# The elastic constant C12 of crystals of space group R-3m that contain nickel and the choice of a crystal

Which of 11 crystals of space group R-3m that contain nickel reaches an elastic constant C12 of 94.02 GPa, within 3.00 GPa, is settled by calculation. With PET-OMat-S in UPET 0.3.1, the candidates are treated one at a time. Previous calculations provide the formation energy for all candidates. They are shown in the table that follows.

```
candidate   formation energy (eV/atom)
CoNi4Si10                       -0.385
NiCu2Ag                          0.124
NiSnTe2                         -0.135
CoNi2Cu                          0.013
AlNiCu2                         -0.022
NiMo                             0.189
NiCu4                            0.002
Li2Zn4NiPt                      -0.406
LuMnIn2Ni4                      -0.240
Fe3Ni2                           0.046
Ni2PdPt                         -0.004
```

For crystals of space group R-3m that contain nickel, previous results indicate that the formation energy and the elastic constant C12 tend to rise together, those with a higher formation energy mostly having a higher elastic constant C12. We use this to pick candidates.

1. We begin with Ni2PdPt and obtain 146.18 GPa.
2. This is too high, so the next candidate should have a lower formation energy: LuMnIn2Ni4, with a formation energy of -0.240 eV/atom. It gives 92.80 GPa.

This crystal is therefore the one we were looking for.